For CaPbTe2 (P4/mmm), the density should reach 5.880 g/cm³, within 0.010 g/cm³. The biaxial strain in the (001) plane needed is found with optB88-vdW in CP2K 2026.2. Calculations are available only at 0, +0.8, +1.6 and +2.4 %.

At 0 %, the first run gives 6.049 g/cm³.

So far the result is too high, and stretching a crystal usually lowers its density. The search therefore continues with +0.8 %, giving 5.964 g/cm³.

By a straight line through the last two points the target lies at about +1.59 %. The run at +1.6 %, nearest to it, gives 5.881 g/cm³.

That is close enough to 5.880 g/cm³. The search needed three runs in all.

All runs described above are collected here in order.

```
strain (%)  density (g/cm³)
0                     6.049
0.8                   5.964
1.6                   5.881
```